Finding the pressure at which the mean nearest-neighbour distance of TaNb2VN4 (R3m) is 2.1403 Å, within 0.0006 Å, took several PET-OMat-S calculations in UPET, which I describe below. I should add that I can only run the calculations at 0, 1.5, 3 and 4.5 GPa and at nothing in between.

I started at 3 GPa and got 2.1385 Å.

The value so far was too low, and since pressure usually brings the atoms closer together, the next setting had to lie on the side that corrects this. I chose 1.5 GPa, which gave 2.1415 Å.

The search ended without a match. The target of 2.1403 Å lies between the results for the neighbouring settings 1.5 GPa and 3 GPa, but neither comes within the tolerance. 1.5 GPa is the closer one, giving 2.1415 Å. Interpolating linearly between the two, the target would be reached at about 2.1 GPa.